Finding the shear strain between [100] and [001] that gives ScVZn2 (P4/mmm) a chosen mean nearest-neighbour distance

Using MACE-MPA-0 in MACE, we vary the shear strain between [100] and [001] for ScVZn2 (P4/mmm) until its mean nearest-neighbour distance comes to 2.7018 Å, within 0.0010 Å. Only the settings 0, +1.2, +2.4 and +3.6 % are available for runs.

Starting at 0 %, we get 2.7236 Å. Starting from an extreme setting gave a value that is too high. That leaves settings on one side only, and the next run, with +2.4 %, gives 2.7121 Å. A linear estimate from the last two runs puts the target near +4.5 %. We run at +3.6 %, the closest setting available, and get 2.7016 Å. This result is close enough to 2.7018 Å, so we stop here.